**Finding a crystal with a given density among crystals that contain zinc**

The aim was to find, among 12 crystals that contain zinc, one whose density is 4.502 g/cm³ to within 0.100 g/cm³, calculating candidates one after another with PBEsol in VASP.

The table gives the known mean atomic mass of every candidate.

```
candidate           mean atomic mass (u)
Rb2SrZnF6 (P4/mmm)                    44
Zn3Hg3Te5O (P3m1)                    121
ZnGeP2 (I-42d)                        50
Zn3SnO4 (Cm)                          47
MgZnTl2H6 (Fm-3m)                     50
Zn4Si2GeSnO12 (R3)                    35
ZnInNO (Pmc2_1)                       53
ZnCd3TeSe2S (Cm)                      90
TiZnO3 (Imma)                         32
Zn3Al2N4 (C2/c)                       34
MgZnAl3GaO8 (R3m)                     26
ZnSn2Pb2Te5 (P4mm)                   136
```

Earlier results for crystals that contain zinc show that those with a higher mean atomic mass mostly have a higher density, which guides the choice among these candidates.

The search began with TiZnO3, with a result of 5.311 g/cm³.

The value is above the target, and the next candidate therefore has a lower mean atomic mass. For MgZnAl3GaO8, with 26 u, the result is 4.490 g/cm³.

The result falls within the tolerance, so this is the crystal the search was looking for.